Target: volume per atom of MnTe (NiAs type) equal to 16.825 Å³ within 0.040 Å³, varying biaxial strain in the (0001) plane. Method LDA, code GPAW. Only -1.2, 0, +1.2 and +2.4 % can be run, and nothing in between.

At 0 % the result is 17.083 Å³.

Current result: too high. Stretching a crystal usually gives it more volume, so the correction points one way, and -1.2 % is the next run. It gives 16.814 Å³. That is within the tolerance of the target, so the search stops here after two runs.